At which biaxial strain in the (10-10) plane does Hf (hcp) have a Fermi velocity of 4.111 ×10⁵ m/s? A deviation of up to 0.005 ×10⁵ m/s is accepted. The search uses PBE calculations run in CP2K 2026.2. Runs are possible only at the following settings: -1.5, -0.75, 0, +0.75 and +1.5 %.

Run 1: 0 %. Result: 4.076 ×10⁵ m/s. This value is too low. One run does not show which way to go. A second run is therefore made at -0.75 %. It gives 4.114 ×10⁵ m/s. This matches the target of 4.111 ×10⁵ m/s closely enough. The search ends.